# Screening crystals that contain zinc for a target volume per atom

Using VASP 6.6.1 and MS0, the volume per atom of 12 crystals that contain zinc is calculated candidate by candidate until one reaches 20.9 Å³ within 0.4 Å³. Already available for each candidate is its mean atomic mass, as listed here.

| candidate | mean atomic mass (u) |
|---|---|
| CsZn4AsP2 (P4/mmm) | 66.41 |
| CsZn4Sb2As (P4/mmm) | 89.11 |
| Sc3ZnO (Pm-3m) | 43.25 |
| Zn2Hg2TeS3 (P3m1) | 94.47 |
| Mg3Zn2O5 (R-3m) | 28.37 |
| Zn4Se3S (P-43m) | 66.31 |
| CsZn4AsN2 (P4/mmm) | 62.17 |
| Zn2Cd2TeS3 (P3m1) | 72.42 |
| CsZn4Bi2As (P4/mmm) | 110.91 |
| Zn2HgS3 (R3m) | 71.25 |
| Mg2Zn2TeS3 (P3m1) | 50.39 |
| Na2ZnSnSe3S (Cm) | 62.38 |

For crystals that contain zinc, a higher mean atomic mass mostly goes with a larger volume per atom, as earlier results show. We use this to choose.

1. Starting with Na2ZnSnSe3S, the calculation gives a volume per atom of 25.3 Å³.
2. To bring the result down, the search picks a crystal with a lower mean atomic mass: Sc3ZnO (43.25 u). It gives 16.7 Å³.
3. By a straight line through the two latest results, the target lies near a mean atomic mass of 52.59 u. Trying Mg2Zn2TeS3 (50.39 u) gives 23.5 Å³.

In this exercise the search finds no crystal. The results so far, read with the guiding rule, narrow the mean atomic mass of the wanted crystal to the range from 43.25 u to 50.39 u. No untried candidate has a value in that range. The best result, 23.5 Å³, belongs to Mg2Zn2TeS3.